To find a crystal among 11 crystals of space group P-4m2 with a Young's modulus of 117 GPa to within 5 GPa, sequential PET-MAD-S 1.6 calculations were carried out in UPET 0.3.1. For each candidate, the volume per atom had been obtained in earlier calculations. These values are shown below.

| candidate | volume per atom (Å³) |
|---|---|
| TiSiC2 | 11.7 |
| GaInN2 | 13.4 |
| ZrHfN2F2 | 11.4 |
| Ge3Sn | 26.0 |
| Si3Ge | 20.8 |
| Al4Sb3As | 27.8 |
| Al4AsP3 | 21.1 |
| ZrTiPd2Sn2 | 20.5 |
| Ga2PN | 15.5 |
| InBSb2 | 25.6 |
| SiGe2Pb | 26.3 |

Among crystals of space group P-4m2, a larger volume per atom had mostly gone with a lower Young's modulus in earlier results, and this was used to select the next candidate.

1. We began with ZrHfN2F2, which gave 197 GPa.
2. To lower the result, we selected ZrTiPd2Sn2, whose volume per atom of 20.5 Å³ was larger, and obtained 142 GPa.
3. A linear estimate based on the last two results gave a volume per atom of about 24.6 Å³. The candidate InBSb2, with 25.6 Å³, was closest and resulted in 78 GPa.
4. From a straight line through the two latest results, the target was expected near a volume per atom of 22.5 Å³. We therefore calculated Al4AsP3, with 21.1 Å³, and obtained 114 GPa.

The result met the target of 117 GPa within the tolerance, and this crystal was taken as the one sought.